# Locating the strain along [11-20] under uniaxial stress at which MoSeS (P-3m1) reaches a target mean nearest-neighbour distance

Target: a mean nearest-neighbour distance of 2.459 Å for MoSeS (P-3m1), within 0.001 Å. Variable: strain along [11-20] under uniaxial stress. Method: PET-MAD-S 1.6+D3(BJ) in UPET. Runs are available only at -1.5, -1, -0.5 and 0 %.

Starting at 0 %, the calculation gives 2.464 Å. The result so far is too high, and stretching a crystal usually moves its atoms apart. This points to -1 %, which gives 2.459 Å. The target was 2.459 Å. This result is within tolerance, and the search stops here.